Screening of crystals that contain gallium for a target effective electron mass

This record covers a search among 11 crystals that contain gallium for an effective electron mass of 0.121 mₑ within 0.010 mₑ. The effective electron mass of each candidate was calculated individually, using r2SCAN+D3(BJ) in the unnamed plane-wave code. Earlier calculations had given the following values of minimum direct gap for the candidates.

<table>
<tr><th>candidate</th><th>minimum direct gap (eV)</th></tr>
<tr><td>ScGaAu2Se4 (P-3m1)</td><td>0.4</td></tr>
<tr><td>AlGa3InAs5 (R3m)</td><td>0.6</td></tr>
<tr><td>Al4GaN5 (R-3m)</td><td>5.0</td></tr>
<tr><td>GaPSe2S2 (C2)</td><td>2.3</td></tr>
<tr><td>GaCuO2 (P6_3/mmc)</td><td>2.3</td></tr>
<tr><td>ZnGa2CdCu2S6 (P1)</td><td>0.9</td></tr>
<tr><td>AlGa2BN4 (Pmm2)</td><td>2.7</td></tr>
<tr><td>GaIn2Se3 (P1)</td><td>1.0</td></tr>
<tr><td>AlGa7P8 (P-4m2)</td><td>1.8</td></tr>
<tr><td>GaInS2 (P6_3mc)</td><td>1.5</td></tr>
<tr><td>Sc4GaN5 (R-3m)</td><td>1.7</td></tr>
</table>

The choice was guided by earlier results for crystals that contain gallium, among which a larger minimum direct gap mostly went with a larger effective electron mass. A first calculation for Al4GaN5 returned 0.443 mₑ. To bring the value down, a smaller minimum direct gap was needed. GaPSe2S2, at 2.3 eV, was calculated and returned 0.710 mₑ. The result for GaPSe2S2 moved away from the target, contrary to the rule of thumb, so the minimum direct gap was not all that counted. The search continued. Since the value exceeded the target, ScGaAu2Se4 was chosen for its smaller minimum direct gap of 0.4 eV. The result was 0.129 mₑ. The requirement was met, and no further crystals were examined.